# Searching crystals that contain indium for a chosen effective electron mass

The question was which of 16 crystals that contain indium reaches an effective electron mass of 0.21 mₑ within 0.02 mₑ, and we answered it by calculating one candidate at a time with r2SCAN in VASP. Earlier calculations give the band gap of each candidate, listed below.

```
candidate,band gap (eV)
Ga5In2As7 (Cm),0.511
InCuO2 (P6_3/mmc),0.660
Al5In3P8 (P3m1),1.555
AlGa2In3As6 (P1),0.650
ScGa2InO6 (R3),3.458
GaInB2N4 (Pm),1.047
Al2In4SbAs3P2 (P1),0.757
Ga6InN7 (R3m),1.058
MgIn2GeO6 (P-6m2),0.427
GaInO3 (R-3),2.380
Li2GaInO4 (C2/m),3.613
Al2Ga3In2BP8 (Pm),1.048
In4Te5S (Cm),0.934
InCl3 (R-3c),2.638
Rb2NaInF6 (Fm-3m),6.430
AlGaIn2P4 (Cm),1.652
```

Earlier results for crystals that contain indium show that those with a larger band gap mostly have a larger effective electron mass, which guides the choice among these candidates. A first calculation for Al2Ga3In2BP8 yields an effective electron mass of 0.35 mₑ. Too high, so a smaller band gap was needed next. MgIn2GeO6, with a band gap of 0.427 eV, yields 0.20 mₑ. This is within the tolerance, so the crystal sought has been found after two runs.